This page tracks a search among 15 crystals that contain phosphorus. The goal is a volume per atom of 28.69 Å³, give or take 0.50 Å³. Candidates are calculated one by one with SevenNet-0 in SevenNet. Known values of mean atomic mass for the candidates:

```
candidate   structure  mean atomic mass (u)
B3Sb2P           P3m1                    51
Al3In5P8          R3m                    56
Ga3Sb2P          P3m1                    81
AlGa5Sb5P          Cm                    85
Ca2MgPN        P4/mmm                    30
Al2Ga2As3P        R3m                    56
In6Sb2AsP3         Pm                    92
Al3GaAs2P2         Pm                    45
Ca3BPO3      P6_3/mmc                    26
AlP         NiAs type                    29
Mg3PN           Pm-3m                    24
Al5As3P2          R3m                    42
WP2              C2/m                    82
InCuPCl         P-6m2                    61
AlGa2As2P        Imm2                    58
```

The choice is guided by earlier results for crystals that contain phosphorus. They show that a higher mean atomic mass mostly comes with a larger volume per atom.

For Al5As3P2, the first candidate, we get 22.38 Å³. This is too low. So we pick a crystal with a higher mean atomic mass: InCuPCl, at 61 u. It gives 23.84 Å³. Too low. We move to a higher mean atomic mass and try AlGa5Sb5P (85 u). The result is 28.44 Å³. This crystal meets the target of 28.69 Å³ within the tolerance. We stop here, after three runs.